We ask at which strain along [010] under uniaxial stress the Fermi velocity of NbRh (Pmma) reaches 4.07 ×10⁵ m/s, within 0.02 ×10⁵ m/s. We answer this with PBE calculations in FLEUR MaX-R8.1. The geometries come from an earlier relaxation with r2SCAN. Calculations are available only at -2, -1, 0, +1 and +2 %.

The initial setting is 0 %. It yields 4.00 ×10⁵ m/s. The result lies below the target. A second run at +2 % is needed to find the direction. It yields 3.82 ×10⁵ m/s. A linear estimate places the target near -0.8 %. The closest available setting is -1 %. The run gives 4.08 ×10⁵ m/s. With this result inside the tolerance, the search stops.